Finding the biaxial strain in the (001) plane that gives Ni3Sn4 (C2/m) a chosen mean nearest-neighbour distance

Our target is a mean nearest-neighbour distance of 2.6263 Å for Ni3Sn4 (C2/m), within 0.0005 Å. We vary the biaxial strain in the (001) plane and calculate each setting with SevenNet-0 in SevenNet 0.13.0. We treat the settings as a discrete list: 0, +0.5, +1 and +1.5 %. A run at any value outside this list is not possible.

At 0 %, our first run yields 2.6169 Å.

So far the result is too low. We know that stretching a crystal usually moves its atoms apart. This points us to +1 %, and the run there gives 2.6252 Å.

The last step goes the right way but not far enough, so we move on to +1.5 %. It gives 2.6265 Å.

That value lies close enough to the target, 2.6263 Å, and we stop after three runs.

If we interpolate between the runs, exactly 2.6263 Å lies at about +1.423 %.

We now collect the runs above in one table, keeping the order in which they ran.

```
strain (%)  mean nearest-neighbour distance (Å)
0                                        2.6169
1                                        2.6252
1.5                                      2.6265
```